Matching a chosen minimum direct gap within crystals that contain zinc

A minimum direct gap of 0.945 eV, to within 0.090 eV, is wanted from among 8 crystals that contain zinc. The minimum direct gap is worked out in VASP with RS-DDH, one crystal at a time. Crystal structures were relaxed with r2SCAN before these calculations.

The candidates, with their known mean atomic mass:

\begin{tabular}{lrr}
\hline
candidate & structure & mean atomic mass (u) \\
\hline
ZnCdHgSe3 & Imm2 & 103 \\
Mg3Zn2O5 & Immm & 28 \\
Zn3TeS2 & I-4m2 & 65 \\
MgZn5Se6 & Pmm2 & 69 \\
ZnCdSeS & Pmm2 & 72 \\
ZnCdHgTe3 & Imm2 & 127 \\
ZnGeN2 & Pna2\_1 & 42 \\
MgZn5Te6 & Pmm2 & 93 \\
\hline
\end{tabular}

For crystals that contain zinc, earlier results link a higher mean atomic mass with a smaller minimum direct gap in most cases. That trend steers the choice of candidate.

Starting with Zn3TeS2, the result is 2.157 eV.

Too high. The next candidate should have a higher mean atomic mass, so MgZn5Te6 (93 u) is tried. It gives 2.289 eV.

For MgZn5Te6, the result moved away from the target rather than towards it. Mean atomic mass is therefore not the whole story. The search continues. Since the value is too high, ZnCdHgTe3 is chosen for its higher mean atomic mass of 127 u. Its result is 0.916 eV.

This is the crystal in question, and the search ends.